The question is at which biaxial strain in the (0001) plane the density of Cd2TeSe (R3m) comes to 5.466 g/cm³, within 0.010 g/cm³. It is settled by PBE calculations run in the unnamed code. Runs are possible only at -2, -1, 0, +1 and +2 %.

Run one is at 0 % and gives 5.440 g/cm³. Next run: -1 %, chosen because the value is too low and stretching a crystal usually lowers its density. It gives 5.507 g/cm³. Neither -1 % nor 0 % is within the tolerance, although 5.466 g/cm³ falls between their results and no available setting lies between them. Best: 0 %, 5.440 g/cm³. Interpolating linearly gives about -0.4 %.